In this example we had 12 crystals of three elements and wanted to find one with an effective hole mass of 0.854 mₑ, within 0.100 mₑ. We calculated the effective hole mass with SCAN in VASP 6.6.1, one candidate at a time. Before these calculations, the crystal structures had been relaxed with PBE. We began by looking up the minimum direct gap of each candidate, which earlier calculations had already provided. These values are collected here.

| candidate | structure | minimum direct gap (eV) |
|---|---|---|
| Zr3GeO8 | P2/m | 2.720 |
| ScAlSb2 | R3m | 1.491 |
| SrCeO3 | P3m1 | 2.194 |
| SiCO4 | I-4 | 7.782 |
| SrCO3 | Pnma | 5.096 |
| YNbO4 | P-4m2 | 2.450 |
| ZrSnO4 | Pc | 3.436 |
| HfPb4O6 | R-3c | 1.910 |
| K3BrCl2 | P-3m1 | 5.405 |
| BaCO3 | Pnma | 4.796 |
| Li6ZnO4 | P4_2/nmc | 4.143 |
| AgBS2 | R3m | 0.876 |

Among crystals of three elements, a larger minimum direct gap had mostly gone together with a larger effective hole mass in earlier results. This pattern helped us decide which candidate to try.

The search started with K3BrCl2. The calculation gave 1.436 mₑ. Since the value was too high, the next candidate needed a smaller minimum direct gap. We took Li6ZnO4 (4.143 eV), which gave 1.931 mₑ. The calculation for Li6ZnO4 moved away from the target. This went against the rule of thumb, so the minimum direct gap did not tell the whole story. The search continued. Since the value was too high, the next candidate needed a smaller minimum direct gap. We took HfPb4O6 (1.910 eV), which gave 0.816 mₑ. Its result fell within the tolerance of the target, and we ended the search after three runs.